Calculations with rev-vdW-DF2 in Quantum ESPRESSO are used to find a biaxial strain in the (0001) plane for C (P6_3/mmc). At that setting, the elastic constant C12 should equal 163.8 GPa within 4.0 GPa. Calculations are available only at the following settings: -1, -0.5, 0, +0.5 and +1 %.

At 0 %, the starting point, the value is 184.5 GPa. The value is above the target. The direction to move is not yet known, so we try -1 %. The result is 226.1 GPa.

The last two runs define a straight line. It meets the target at roughly +0.50 %. The closest setting available is +0.5 %, with a result of 165.4 GPa. The target of 163.8 GPa is thus met. The search required three runs.